This search looks for the biaxial strain in the (0001) plane at which the minimum direct gap of Zn4S3O (P3m1) comes to 0.94 eV, within 0.02 eV. Each run uses PBE in ABINIT 10.8.3. All structures come from an earlier relaxation with PBEsol. Only the values -2, -1, 0, +1 and +2 % can be sampled in the calculations.

The first run, at -1 %, gives 0.74 eV. The value is too low. With one run, the direction is not yet known. A second run at +1 % gives 0.94 eV. The target is reached at +1 %, where the value is 0.94 eV. This took two runs.